At what strain along [11-20] under uniaxial stress does the band gap of Li2TaNbO6 (R3) reach 3.448 eV, within 0.005 eV? Calculations with PBEsol in VASP answer this. For this search, the available settings are -4.5, -3, -1.5 and 0 %. Values in between cannot be calculated.

First try: -4.5 %. This gives 3.374 eV.

The first run used the setting at one end of the range. Its result was too low. Only settings on one side remain, so -3 % comes next. It gives 3.417 eV.

Draw a straight line through the last two results. It hits the target at about -1.9 %. We run the nearest setting, -1.5 %, and get 3.445 eV.

It meets the tolerance. In total the search took three runs.

Below, the same runs are shown as a table, from first to last.

```
strain (%)  band gap (eV)
-4.5                3.374
-3                  3.417
-1.5                3.445
```